# Reaching a set energy above the undeformed crystal in Cs2CoSe2 (Ibam) by changing the biaxial strain in the (100) plane

The question is at which biaxial strain in the (100) plane the energy above the undeformed crystal of Cs2CoSe2 (Ibam) reaches 0.65 meV/atom, within 0.20 meV/atom. We answer it with PBEsol calculations in SIESTA. Only -1.6, -0.8, +0.8 and +1.6 % are possible settings for a run here.

Run one, at -0.8 %: -0.15 meV/atom. That is too low. One run does not tell us which way to go, so we try +0.8 % next and get 0.67 meV/atom. This is close enough to 0.65 meV/atom, within the tolerance. The search ends after two runs.